Using PBEsol in VASP, we calculate the volume per atom of 16 crystals that contain gallium one by one until we find a value within 0.600 Å³ of 10.735 Å³. We already have the mean atomic mass for all candidates, as listed here.

```
candidate            mean atomic mass (u)
Ga3In2P5 (C2)                       59.37
Mg2Zn4Ga3InO12 (Pm)                 37.55
AlGaCu2O4 (P-3m1)                   35.97
Zn2GaAgS4 (I-42m)                   54.57
Y2Sc4AlGaN8 (Fmmm)                  35.40
BaGaBO3F2 (P6_3/m)                  37.98
AlGa3In2Sb6 (P31m)                  99.70
Ga2B3AsN4 (Imm2)                    30.28
AlGa7Sb2As6 (Pm)                    75.51
Y2GaAg (P4/mmm)                     88.85
Sc3Ga2InN6 (C2/m)                   39.43
NbGaGeC (R3m)                       61.82
Ba2TaGaO6 (Fm-3m)                   62.13
Sr3GaN3 (P6_3/m)                    53.51
Al2GaInN4 (I-4)                     36.82
GaIn2As2P (P3m1)                    80.03
```

We rely on a trend seen earlier for crystals that contain gallium: where the mean atomic mass is higher, the volume per atom is mostly larger as well. This helps decide which candidate comes next. We start with NbGaGeC. It gives 16.112 Å³. To bring the value down toward the target, we try a lower mean atomic mass. Sc3Ga2InN6, at 39.43 u, gives 10.854 Å³. This crystal falls within the tolerance of the target, so the search ends with it.